Which of 10 crystals of space group C222_1 reaches a minimum optical phonon frequency of 188.35 cm⁻¹, within 2.00 cm⁻¹? To answer this, I computed the minimum optical phonon frequency of one candidate at a time with MACE-MPA-0 in MACE.

From earlier calculations, I compiled the bulk modulus of all candidates, as listed below.

```
candidate  bulk modulus (GPa)
NaLiAl2S4               37.38
AlGaBSb3                58.96
GeSn3C2                 90.56
GaIn2P3                 72.11
AlGaBP3                 88.31
SnSiO4                  19.25
Ga2InSb3                46.36
AlGaBN3                206.42
Na2CdSiO4               63.94
SiCO4                   53.65
```

The choice of candidates was guided by earlier results for crystals of space group C222_1, in which a higher bulk modulus was mostly accompanied by a higher minimum optical phonon frequency. I started the search with GeSn3C2, whose minimum optical phonon frequency came out as 70.00 cm⁻¹. The value falls short of the target. I therefore chose a candidate with a higher bulk modulus, namely AlGaBN3 (206.42 GPa), and obtained 189.31 cm⁻¹. The crystal thus meets the criterion, and the search was complete after two runs.